At which biaxial strain in the (10-10) plane does Ag5Sn (R32) have a density of 10.162 g/cm³, within 0.020 g/cm³? To find out, we run PET-OMAD-S calculations in UPET at several settings. Here the available settings are 0, +1.2, +2.4 and +3.6 %, and results exist for no others.

The search opens with a run at 0 %, which gives 10.403 g/cm³.

We know that stretching a crystal usually lowers its density. With the value so far too high, this tells us to continue with +1.2 %, and that run yields 10.290 g/cm³.

A straight line through the last two runs reaches the target at about +2.6 %. The nearest available setting is +2.4 %, which gives 10.152 g/cm³.

The result agrees with 10.162 g/cm³ to within the tolerance, and no further runs are needed.